To identify which of 15 sheets that contain tantalum had an energy above the bulk of 0.608 J/m² within 0.009 J/m², the candidates were calculated individually with PBE+D3(BJ) in VASP 6.6.1.

For each candidate, the layer spacing obtained in earlier calculations is listed in the table that follows.

```
candidate       form  layer spacing (Å)
Hf2TaSe4S2  2 layers              6.046
TaTe2       5 layers              6.621
HfTaTe2Se2  2 layers              6.399
Ta2S5       2 layers              5.549
Ta2ZnS4     2 layers             12.051
HfTaSe4     3 layers              6.105
TaWTe4      2 layers              6.752
Ta2ReMoS8   2 layers              5.969
TaSnTe4     2 layers              6.381
HfTaSn2S8   2 layers              5.781
LiTa2S4     2 layers             12.165
TaSnSe2S2   2 layers              5.842
ZrTaSnS6    2 layers              5.732
HfTaPtSe6   2 layers              6.020
TaAsBr      3 layers              6.316
```

Earlier work on sheets that contain tantalum had shown a general tendency for a larger layer spacing to accompany a higher energy above the bulk, and the search followed this tendency.

The first candidate was TaAsBr, whose energy above the bulk came out as 0.652 J/m². The value lay above the target, so the search moved to a smaller layer spacing. For ZrTaSnS6, with 5.732 Å, the calculation gave 0.432 J/m². A linear estimate based on the last two results gave a layer spacing of about 6.199 Å. The candidate HfTaSe4, with 6.105 Å, was closest and resulted in 0.559 J/m². The search ended without a match. The results so far, together with the rule that guided the search, placed the layer spacing of the wanted crystal between 6.105 Å and 6.316 Å, but none of the untried candidates had a layer spacing in that range. The closest result was that of TaAsBr, at 0.652 J/m².